Tuning the lattice parameter a of Sc3GaO6 (R-3) by pressure

The aim was to find the pressure at which the lattice parameter a of Sc3GaO6 (R-3) came to 5.2443 Å, within 0.0050 Å. The runs used MACE-MPA-0 in MACE. Only a fixed set of settings was available for the simulations: 0, 3, 6 and 12 GPa.

A first calculation at 0 GPa yielded 5.2970 Å. With the current value too high, the search drew on a basic fact: pressure usually shortens the lattice parameters. Following it, the next run was made at 3 GPa and gave 5.2691 Å. Drawing a straight line through the two latest results suggested about 5.7 GPa. The nearest setting, 6 GPa, gave 5.2444 Å. This matched 5.2443 Å closely enough, and the search was complete.

All of these runs are collected in the following table, in the order they were carried out.

| pressure (GPa) | a (Å) |
|---|---|
| 0 | 5.2970 |
| 3 | 5.2691 |
| 6 | 5.2444 |